Using PBEsol in VASP, runs on Co3IrSi3Ge (R3) are made at several values of pressure until the lattice parameter a comes to 6.3542 Å, within 0.0040 Å. Only the settings 0, 2.5, 5, 7.5 and 10 GPa were available for the calculations.

The series began at 0 GPa, with a result of 6.3778 Å. The present result is too high, and because pressure usually shortens the lattice parameters, the appropriate side of the range is clear. The next run, at 2.5 GPa, returned 6.3547 Å. This result falls within the accepted tolerance around the target of 6.3542 Å. No further setting was tested.